The aim is to establish, by PBEsol calculations in VASP, the biaxial strain in the (001) plane at which the density of states near the Fermi level of NbSF2 (P4/mmm) equals 0.418 states/eV per atom to within 0.005 states/eV per atom. Runs are limited to -4.5, -3, -1.5 and 0 %, and no intermediate settings are available.

The initial run was made at -1.5 % and gave 0.427 states/eV per atom.

The value is above the target. With only one point the direction is unknown, so we tried 0 %, which gives 0.458 states/eV per atom.

Wrong direction: the next run was therefore at -3 %, on the opposite side, and gives 0.401 states/eV per atom.

The search ends without a match. Settings -3 % and -1.5 % are adjacent and bracket the target of 0.418 states/eV per atom, yet both fall outside tolerance. -1.5 % comes closest with 0.427 states/eV per atom, and linear interpolation places the target at roughly -2.0 %.